The aim was to find the biaxial strain in the (001) plane at which the Fermi velocity of ZrN (rock salt) reached 10.020 ×10⁵ m/s, within 0.020 ×10⁵ m/s. This was done with r2SCAN calculations in VASP. The calculations were restricted to the settings 0, +1, +2 and +3 %, and no other values were accessible.

A first run was made at 0 % and gave 10.385 ×10⁵ m/s. At the outermost setting the value was too high. This left the settings on one side only, and of these +1 % was taken next. It gave 10.187 ×10⁵ m/s. Drawing a straight line through the last two results placed the target near +1.8 %. The closest setting available was +2 %, and it gave 10.014 ×10⁵ m/s. The search was therefore finished, having reached 10.020 ×10⁵ m/s within the tolerance.